At which biaxial strain in the (0001) plane does the volume per atom of CsIO3 (R3m) come to 18.9 Å³, within 0.1 Å³? I tried to answer this with PBEsol calculations in GPAW. I could only run the calculations at -2.4, -1.6, -0.8 and 0 %, so the answer has to come from those settings.

I began with 0 %, which gives 19.6 Å³. So far the value was too high. It is well established that stretching a crystal usually gives it more volume, so the next setting to try was -1.6 %, and it gave 19.2 Å³. Fitting a straight line to the last two runs points to about -2.80 %. The nearest setting, -2.4 %, gives 18.9 Å³. This falls within the tolerance, and I stopped there.

The following table collects each of the runs mentioned so far, from first to last.

```json
[
  {"strain (%)": 0, "volume per atom (Å³)": 19.6},
  {"strain (%)": -1.6, "volume per atom (Å³)": 19.2},
  {"strain (%)": -2.4, "volume per atom (Å³)": 18.9}
]
```